For ZnTe (zinc blende), the share of Zn replaced by Be is sought at which the mean nearest-neighbour distance equals 2.524 Å within 0.010 Å. All runs use PET-OMAD-S in UPET. Of all possible settings, only 0, 25, 50, 75 and 100 % are covered by calculations.

A first calculation at 100 % returns 2.431 Å.

Too low a value at the very first setting, which lies at one end of the range, leaves settings on one side only. Of these, 50 % is tried next and gives 2.497 Å.

The last two runs, joined by a straight line, point to roughly 30 %. 25 % is the closest setting available and yields 2.523 Å.

With that, the result lies within the tolerance, and the search stops after three runs.